This page records a search for the biaxial strain in the (100) plane at which the minimum direct gap of Rb6Br5Cl (C2/m) comes to 4.21 eV, with a tolerance of 0.01 eV. All runs use PBEsol in VASP. Any answer must be taken from the settings that can actually be run, which are -1, -0.5, 0 and +1 %.

The first run, at 0 %, gives 4.14 eV. That falls short of the target. To find out which way to go, we add a run at -0.5 %, and it gives 4.17 eV. A linear estimate from the last two runs gives about -1.17 %. The nearest setting we can use is -1 %, and it yields 4.21 eV. This meets the target of 4.21 eV within the tolerance, so no further runs are needed.